Value of share of Ba replaced by Pb giving a required lattice parameter a for BaTe (rock salt)

The lattice parameter a of BaTe (rock salt) is to reach 6.73 Å, within 0.03 Å, by choice of the share of Ba replaced by Pb. Runs use PET-OMAD-S in UPET. The settings open to calculation are 0, 25, 50, 75 and 100 %, and no others.

The first run, at 25 %, gives 6.84 Å. Too high, with no direction known from one run. A second run at 75 % yields 6.59 Å. Taking the last two runs as a straight line, the target falls at about 47 %. The closest setting available, 50 %, yields 6.72 Å. This meets the target within the tolerance. The search ends after three runs.